At which biaxial strain in the (001) plane does the electronic permittivity of Yb2Ti2O7 (Fd-3m) reach 6.074, within 0.006? PBEsol calculations in VASP 6.6.1 answer this. Calculations are available only at 0, +1.5, +3 and +4.5 %.

The first run, at 0 %, gives 6.014.

Because the first run, at the end of the range, gave too low a value, all remaining candidates lie on one side. The next is +3 %, with a result of 6.073.

With this run the target of 6.074 is reached within the tolerance, after two runs in all.